Choosing the biaxial strain in the (001) plane that gives HfC (rock salt) a wanted density

This search concerns HfC (rock salt) and its density. The target is 12.380 g/cm³, with a tolerance of 0.020 g/cm³. The setting to vary is the biaxial strain in the (001) plane, and the runs use SevenNet-0 in SevenNet 0.13.0. Calculations are available only at -1, -0.5, 0, +0.5 and +1 %.

At 0 %, the first run gives 12.582 g/cm³. The current value is too high. From physics, stretching a crystal usually lowers its density. The search therefore moves to +0.5 %. This run gives 12.484 g/cm³.

By a linear estimate, the target lies at about +1.03 %. We take the nearest available setting, +1 %. The result is 12.386 g/cm³. The result falls inside the tolerance. The search is complete.

Here is the complete list of runs described above. They appear in the order in which they were carried out.

| strain (%) | density (g/cm³) |
|---|---|
| 0 | 12.582 |
| 0.5 | 12.484 |
| 1 | 12.386 |